I searched for the biaxial strain in the (001) plane at which the mean nearest-neighbour distance of Zn2BeHgTe4 (C2) comes to 2.645 Å, with a tolerance of 0.001 Å, running SevenNet-0 in SevenNet 0.13.0. For this I'm restricted to runs at 0, +0.8, +1.6 and +2.4 %.

At 0 % the first calculation gives 2.628 Å. So far the value is too low. We know that stretching a crystal usually moves its atoms apart, so the next setting I tried was +0.8 %. It gave 2.633 Å.

A straight line through the last two runs reaches the target at about +2.72 %. The nearest setting I can use is +2.4 %, which gives 2.645 Å. That falls inside the tolerance, and the search took three runs in total.